**Selecting among crystals that contain zirconium by density**

This section records a search among 12 crystals that contain zirconium for one with a density of 6.9 g/cm³, with a tolerance of 0.1 g/cm³. Candidates are calculated one after another with r2SCAN+rVV10 using the unnamed plane-wave code. Each candidate is listed below together with its mean atomic mass, which is already known.

| candidate | structure | mean atomic mass (u) |
|---|---|---|
| ZrTiS4 | P4/nbm | 44.6 |
| Li4ZrCO6 | C2 | 18.9 |
| ZrTi3Ni4Ge4 | P-43m | 63.3 |
| Sr2ZrPbO6 | Amm2 | 57.0 |
| ZrTiSn2O6 | R3m | 47.3 |
| ZrZnN2 | P3m1 | 46.2 |
| PbZrO3 | Imma | 69.3 |
| SrZr3O6 | P4/mmm | 45.7 |
| CaZr2PbO6 | Pmm2 | 52.6 |
| ZrSe3 | P2_1/m | 82.0 |
| Zr2TiSnO8 | I-42m | 39.8 |
| SrCaZrSnO6 | F-43m | 43.4 |

Among crystals that contain zirconium, a higher mean atomic mass has mostly gone with a higher density in earlier results, and the choice of candidates is guided by this. The search starts with ZrZnN2, which gives 6.3 g/cm³. The value is too low. A crystal with a higher mean atomic mass is taken next, CaZr2PbO6 (52.6 u), and gives 6.1 g/cm³. This goes against the rule of thumb: CaZr2PbO6 lies further from the target, showing that mean atomic mass is not the whole story. The search goes on. Since the result falls short of the target, ZrTi3Ni4Ge4 is chosen next for its higher mean atomic mass of 63.3 u. Its value is 6.9 g/cm³. Being within the tolerance, this crystal satisfies the search, and no further candidates are examined.